The maximum zone-centre phonon frequency without LO shift of crystals of four elements: a search for a wanted value

The task is to find, among 13 crystals of four elements, a crystal with a maximum zone-centre phonon frequency without LO shift of 290.68 cm⁻¹, within 20.00 cm⁻¹. We calculate the maximum zone-centre phonon frequency without LO shift for one candidate after another, with PBE in the unnamed plane-wave code.

The table below summarizes the volume per atom of each candidate, taken from earlier calculations.

```
candidate,volume per atom (Å³)
La2AlRuO6 (P4/mmm),11.8
ZrHfCd2O6 (Fm-3m),14.0
ZnPbSeS (R3m),26.6
ZnPb2TeSe2 (Immm),27.9
Cs4NbBiCl12 (R-3m),37.2
Ag4GeCS6 (Cm),24.3
Mg3Cd3Se5S (P3m1),27.7
HfAlWC (R3m),15.0
La2BiClF2 (P4mm),23.2
GaInSbP (P3m1),28.3
NaLaZr2O6 (P4/mmm),14.1
K4VSbO6 (P3),18.0
CaLaTa2O6 (Fm-3m),13.3
```

For crystals of four elements, earlier results suggest a simple trend: the volume per atom and the maximum zone-centre phonon frequency without LO shift tend to move in opposite directions, so a larger volume per atom mostly means a lower maximum zone-centre phonon frequency without LO shift. We let this trend guide the search.

Our starting candidate is ZrHfCd2O6. Its maximum zone-centre phonon frequency without LO shift turns out to be 869.75 cm⁻¹.

This is too high, so we turn to a crystal with a larger volume per atom: ZnPb2TeSe2, whose volume per atom is 27.9 Å³. It gives 121.98 cm⁻¹.

The last two results give a linear estimate. The target should lie at a volume per atom of about 24.8 Å³. Among those left, Ag4GeCS6 is closest at 24.3 Å³. It yields 923.91 cm⁻¹.

From a linear estimate based on the last two runs, the target should lie at a volume per atom near 27.1 Å³. The closest candidate left is ZnPbSeS, with 26.6 Å³. Its result is 297.67 cm⁻¹.

With this, the target of 290.68 cm⁻¹ is met, and the search among the crystals ends.